What pressure gives Al4CuRh (P4/mmm) the mean nearest-neighbour distance we are after

The question is simple: for which pressure does the mean nearest-neighbour distance of Al4CuRh (P4/mmm) come to 2.50 Å, within a margin of 0.01 Å? Calculations with PET-OMat-S in UPET 0.3.1 supply the answer. The calculations can only be run at a fixed set of settings, however: 0, 2.5, 5 and 10 GPa.

A first calculation at 0 GPa comes out at 2.54 Å.

At this point the value is too high. It is well established that pressure usually brings the atoms closer together, so 5 GPa is the sensible next step. It gives 2.50 Å. That lies within the tolerance, and no further runs are needed.